At what pressure does the lattice parameter c of CoNiRu2Si8 (P4mm) reach 11.7649 Å, to within 0.0070 Å? This is answered with a series of PET-OMat-S calculations in UPET. Runs are possible at 0, 3, 6 and 12 GPa and at no other setting.

A first calculation at 0 GPa returns 11.7806 Å.
Because pressure usually shortens the lattice parameters and the current value is too high, the workflow selects 3 GPa as the next setting. It returns 11.7456 Å.
As the neighbouring settings 0 GPa and 3 GPa bracket 11.7649 Å but both miss the tolerance, the search closes without a result. The nearest value is 11.7806 Å, obtained at 0 GPa, and a straight line between the two results meets the target at approximately 1.3 GPa.